Finding the share of As replaced by P that gives AlAsO4 (P3_121) the wanted volume per atom

The question was at which share of As replaced by P the volume per atom of AlAsO4 (P3_121) comes to 14.802 Å³, within 0.040 Å³. I answered it by calculations with MACE-MPA-0 in MACE 0.3.16. The calculations can only be carried out at 0, 33.3, 66.7 and 100 %, so the answer is limited to these settings.

At 66.7 %, the first calculation gave 14.255 Å³. Since the value was too low and the direction was not yet known, I made a second run at 0 %, obtaining 14.798 Å³. As this is within the tolerance, no further runs were needed. The search took two runs in total.